# Finding the strain along [001] under uniaxial stress that gives Hg2Pt2O7 (Fd-3m) a chosen volume per atom

At which strain along [001] under uniaxial stress does the volume per atom of Hg2Pt2O7 (Fd-3m) reach 12.494 Å³, within 0.007 Å³? Calculations with PBE in VASP 6.6.1 answer this. Calculations are available only at -1, 0, +1 and +2 %.

The first run, at 0 %, gives 12.537 Å³. So far the result is too high, and stretching a crystal usually gives it more volume. The search therefore continues with -1 %, giving 12.492 Å³. That lies close enough to the target of 12.494 Å³, and the search stops here.